Finding the right strain along [001] under uniaxial stress for a chosen transverse strain in Sb2Se3 (Pnma)

The goal is a transverse strain of 0.4 % for Sb2Se3 (Pnma), give or take 0.1 %. The question is what strain along [001] under uniaxial stress gets there. We use rVV10 calculations in the unnamed code to find out. Runs were possible at a fixed set of settings only. These were -2, -1, +1 and +2 %.

The search begins at -2 %, with a result of 0.7 %.

The current value is too high. Here the physics helps, since a crystal that is stretched in one direction usually shrinks across it. The next setting is therefore -1 %. It gives 0.4 %.

This is close enough to the target of 0.4 %. The search stops after two runs.